At which biaxial strain in the (001) plane would the minimum direct gap of HfSiO4 (Cmmm) come to 3.798 eV, within 0.010 eV? This was determined by G0W0@PBE calculations in ABINIT. Before these calculations, the structures had been relaxed with PBE. Runs were possible only at the following settings: -1.2, 0, +1.2 and +2.4 %.

Starting at 0 %, the calculated value was 3.687 eV.
The result was too low. With only one point, the direction was unknown, so -1.2 % was tried next, and it gave 3.797 eV.
This value was accepted as within the tolerance, which ended the search.